Maximum zone-centre phonon frequency without LO shift screening across crystals with the cubic Laves structure

The task is to find which of 14 crystals with the cubic Laves structure has a maximum zone-centre phonon frequency without LO shift of 225.05 cm⁻¹, within 9.00 cm⁻¹. Single-candidate runs with PBE in the unnamed plane-wave code are used. Earlier calculations give the following values of the mean nearest-neighbour distance for the candidates.

```
candidate  mean nearest-neighbour distance (Å)
TaV2                                     2.667
HfNi2                                    2.592
LaNi2                                    2.758
HfV2                                     2.736
HfMo2                                    2.831
HfTa2                                    2.933
CaRh2                                    2.828
NbZn2                                    2.664
TaZn2                                    2.656
MgZn2                                    2.757
V2W                                      2.616
ZrZn2                                    2.765
NaAu2                                    2.969
V2Mo                                     2.620
```

The selection uses a trend seen in earlier results for crystals with the cubic Laves structure: a larger mean nearest-neighbour distance mostly comes with a lower maximum zone-centre phonon frequency without LO shift.

The first candidate is V2Mo. Its maximum zone-centre phonon frequency without LO shift comes out as 434.87 cm⁻¹. The result is too high. HfTa2, with a larger mean nearest-neighbour distance of 2.933 Å, follows and gives 226.84 cm⁻¹. With a deviation from 225.05 cm⁻¹ inside the tolerance, this crystal is the one sought.